We want the mean nearest-neighbour distance of Al5NiCuPt2 (P3m1) to be 2.453 Å, within 0.001 Å. The question is which pressure gives this. Calculations with PBEsol in VASP answer it. A calculation is possible at 0, 1.5, 3 and 4.5 GPa, but at no other setting.

First, a run at 4.5 GPa. This gives 2.436 Å.

The value so far is too low. We know that pressure usually brings the atoms closer together. So the next setting is 1.5 GPa, on the side this points to. It gives 2.453 Å. That is within the tolerance, and no further run is needed.